Which of the crystals of the Cu3Au type has the wanted Young's modulus

Which of 9 crystals of the Cu3Au type has a Young's modulus of 221.56 GPa, within 7.00 GPa? The Young's modulus is calculated for one candidate at a time. The calculations use MACE-MPA-0 in MACE.

The mean nearest-neighbour distance of every candidate is known from earlier calculations. Here they are.

| candidate | mean nearest-neighbour distance (Å) |
|---|---|
| CuPt3 | 2.7497 |
| CoCu3 | 2.5494 |
| Al3Pt | 2.7529 |
| TiAl3 | 2.8002 |
| Fe3Mo | 2.5415 |
| MgGa3 | 2.9789 |
| Ni3Ge | 2.5288 |
| AuSn3 | 3.2828 |
| YTl3 | 3.3791 |

For crystals of the Cu3Au type, earlier results link two properties. When the mean nearest-neighbour distance is larger, the Young's modulus is mostly lower. The search follows this trend. First comes CoCu3. Its result is 149.64 GPa. That is too low. So the next crystal should have a smaller mean nearest-neighbour distance. The choice is Ni3Ge, with a mean nearest-neighbour distance of 2.5288 Å. It gives 219.44 GPa. The value lies within the tolerance. The crystal we wanted has been found.